Search over 10 crystals that contain yttrium for a formation energy of -2.90 eV/atom, within 0.10 eV/atom. One PW91 calculation per candidate, run in SIESTA. The candidates and their mean nearest-neighbour distances, as found in earlier calculations, are as follows.

| candidate | structure | mean nearest-neighbour distance (Å) |
|---|---|---|
| LiYTi2O6 | Pmn2_1 | 1.94 |
| YAlO3 | R-3c | 1.98 |
| YGaN2 | R-3m | 2.29 |
| Y2BeAs2Te | P-6m2 | 2.51 |
| YAl2InN4 | Cmmm | 2.25 |
| YInN2 | R-3m | 2.41 |
| YScO3 | R3c | 2.11 |
| Y2NbBiO7 | Imma | 2.13 |
| Y2Sc3N5 | I4/mmm | 2.26 |
| CsKY2Cd2N4 | I-42m | 2.48 |

For crystals that contain yttrium, earlier results link mean nearest-neighbour distance and formation energy: where the mean nearest-neighbour distance is larger, the formation energy is mostly higher as well. This sets the order of the search.

YScO3 is calculated first and gives -3.67 eV/atom. Below target. Next is YAl2InN4, with a larger mean nearest-neighbour distance of 2.25 Å: -0.88 eV/atom. Linear estimate: target near mean nearest-neighbour distance 2.15 Å. Y2NbBiO7, at 2.13 Å, is closest among those left and gives -2.86 eV/atom. The result is close enough to -2.90 eV/atom, and the search ends with this crystal.